## Tuning the mean nearest-neighbour distance of W4Te3Se5 (P3m1) through the biaxial strain in the (0001) plane

For W4Te3Se5 (P3m1), the aim is a mean nearest-neighbour distance of 2.591 Å, within 0.001 Å, and the quantity to be varied is the biaxial strain in the (0001) plane. The calculations were carried out at the r2SCAN+D3(BJ) level in GPAW 26.7.0. Calculations are, however, available only at -1, 0, +1 and +2 %, so the answer must be drawn from these settings alone.

The calculation at 0 % returns 2.580 Å. It is known that stretching a crystal usually moves its atoms apart. As the result obtained so far is too low, the search moves accordingly to +2 %, where the value is 2.594 Å.

Between 0 % and +2 % the target must be crossed, and so +1 % is chosen next. The result is 2.587 Å. The search ends without success. Settings +1 % and +2 % are adjacent and bracket the target of 2.591 Å, yet both results fall outside the tolerance. Of these, +2 % comes closest, giving 2.594 Å, and a straight line between the two results would meet the target at roughly +1.6 %.